The task is to find the biaxial strain in the (100) plane at which the minimum direct gap of RbLaSn2O6 (P4/mmm) reaches 3.21 eV, to within 0.02 eV. Calculations with HSE06@PBE in GPAW 26.7.0 are used to answer it. All structures were first relaxed at the PBEsol level. Calculations can only be run at the following settings: -0.75, 0, +0.75 and +1.5 %.

The first run, at 0 %, gives 3.51 eV. Too high, and the direction is not yet known, so a second point was taken at -0.75 %, giving 3.66 eV. A straight line through the last two runs reaches the target at about +1.50 %. The nearest available setting is +1.5 %, which gives 3.21 eV. The result is within tolerance of the target of 3.21 eV, and the search closes here.

The table below lists each run in turn, from first to last.

| strain (%) | minimum direct gap (eV) |
|---|---|
| 0 | 3.51 |
| -0.75 | 3.66 |
| 1.5 | 3.21 |